Which share of V replaced by Ti gives VMnB (Fmmm) a density of 6.73 g/cm³, within 0.03 g/cm³? Runs with PBEsol in the unnamed plane-wave code settle this. The available settings are 0, 25, 50, 75 and 100 %. Runs cannot be performed anywhere else.

We start at 0 % and obtain 6.92 g/cm³. The first run, at the outermost setting, gave a value that is too high. With that, the search can only move in one direction. Next comes 50 %, with a result of 6.57 g/cm³.

A linear estimate from the last two runs puts the target near 27 %. We take the closest setting, 25 %, and obtain 6.73 g/cm³. This is within the tolerance of the target, so the search ends here.